Tuning the band gap of InP (zinc blende) through the strain along [110] under uniaxial stress

The aim of this part of the work was to locate the strain along [110] under uniaxial stress for which the band gap of InP (zinc blende) equals 0.35 eV within a tolerance of 0.01 eV. The calculations were carried out with PBE in VASP. Since runs are possible only at -3, -2, -1 and 0 %, the answer is restricted to these values.

The first calculation, at 0 %, gives 0.44 eV. With the first run at the edge of the range giving too high a value, the search could continue in one direction only, and the run at -1 % then gave 0.42 eV. Because the value moved towards the target but fell short, we went on to -2 %, where the calculation yields 0.39 eV. From a linear estimate through the previous two runs, the target should lie at about -3.3 %. The closest setting that can be used is -3 %, and it gives 0.35 eV. This is close enough to the target of 0.35 eV to fall within the tolerance, which ended the search.